Finding a crystal with a chosen Fermi velocity among crystals of space group P-6m2

In this example we had 8 crystals of space group P-6m2 and wanted to find one with a Fermi velocity of 5.5 ×10⁵ m/s, within 0.3 ×10⁵ m/s. We calculated the Fermi velocity with r2SCAN+D3(BJ)-ATM in the unnamed plane-wave code, one candidate at a time. The table below lists the mean atomic mass of each candidate, which was already known before the search.

\begin{tabular}{lr}
\hline
candidate & mean atomic mass (u) \\
\hline
ZnGeN2 & 42 \\
Cu2AgSn & 88 \\
AlCu2Ag & 65 \\
V2SeS & 53 \\
ZnSnN2 & 53 \\
Ti2SeS & 52 \\
Nb2SeS & 74 \\
TaNbN2 & 75 \\
\hline
\end{tabular}

We used a trend seen in earlier results for crystals of space group P-6m2: those with a higher mean atomic mass mostly had a higher Fermi velocity. This guided which candidate we picked.

Our first calculation was for ZnSnN2, which gave 3.0 ×10⁵ m/s. This was too low, so next we chose a crystal with a higher mean atomic mass: TaNbN2, whose mean atomic mass is 75 u. It gave 4.3 ×10⁵ m/s. From a linear estimate through the last two points, the target lay near a mean atomic mass of 95 u. The nearest candidate left was Cu2AgSn, with 88 u. Its result was 9.9 ×10⁵ m/s. At this point the search stopped without a match. Based on the results so far and the rule that guided the search, the crystal we wanted should have had a mean atomic mass between 75 u and 88 u, but none of the untried candidates fell in that range. The closest result came from TaNbN2, with 4.3 ×10⁵ m/s.